This search goes through 13 crystals of space group Cmcm looking for a density of 3.0 g/cm³ within 0.3 g/cm³. The density of each candidate comes from a separate PBE calculation in the unnamed code. The following table gives the mean atomic mass of each candidate, known before the search starts.

| candidate | mean atomic mass (u) |
|---|---|
| Y | 88.9 |
| CaC | 26.0 |
| Pb | 207.2 |
| Al6W | 49.4 |
| Ca3TiN3 | 30.0 |
| SnBi2O5 | 77.1 |
| BaAuS | 122.1 |
| MgC | 18.2 |
| K3TaO3 | 49.5 |
| PtF | 107.0 |
| Ti | 47.9 |
| H2Se | 27.0 |
| BeC | 10.5 |

Earlier results for crystals of space group Cmcm show that those with a higher mean atomic mass mostly have a higher density. This guides which candidate to try next.

Our first calculation is for Ti, with a result of 4.6 g/cm³. Too high, so we pick a candidate with a lower mean atomic mass. CaC has 26.0 u and gives 2.6 g/cm³. A linear estimate from the last two results points to a mean atomic mass of roughly 30.4 u. We take Ca3TiN3, at 30.0 u the nearest one left, and obtain 3.0 g/cm³. The result lies within the tolerance, which makes this crystal the answer.